### Searching magnesium vacancies for a wanted defect formation energy

We looked for a crystal with a defect formation energy of 6.0 eV, give or take 0.3 eV, among 8 magnesium vacancies. Candidates were calculated one by one with PBE+D3(BJ) in VASP 6.6.1.

Here is the outward shift of the neighbours for each candidate, taken from earlier calculations.

```
candidate  crystal structure                                                                  defect  mean outward shift of neighbours (Å)
MgBr2              CdI2 type  Mg vacancy, −0.5% biaxial strain in the (0001) plane, cell of 26 atoms                                  0.04
MgSiO3                   R3c                                            Mg vacancy, cell of 39 atoms                                  0.08
MgAl2SiO6              P-3m1                                            Mg vacancy, cell of 39 atoms                                  0.12
MgHgI4                P2_1/m                                            Mg vacancy, cell of 23 atoms                                 -0.26
MgI2               CdI2 type                                            Mg vacancy, cell of 26 atoms                                  0.04
MgCl2                   R-3m    Mg vacancy, +2% biaxial strain in the (0001) plane, cell of 35 atoms                                  0.02
MgPbI4                 P-3m1                                            Mg vacancy, cell of 23 atoms                                  0.05
MgSnO2                P2_1/m                              Mg vacancy (4-fold site), cell of 31 atoms                                  0.14
```

Earlier results for magnesium vacancies show that those with a larger outward shift of the neighbours mostly have a higher defect formation energy. This helps decide which candidate to try next. The first candidate is the Mg vacancy in MgI2, with a defect formation energy of 0.6 eV. Since that is too low, we pick the Mg vacancy in MgSnO2, whose outward shift of the neighbours is larger at 0.14 Å. Its result is 6.0 eV. This is the crystal the search was after, found after two runs.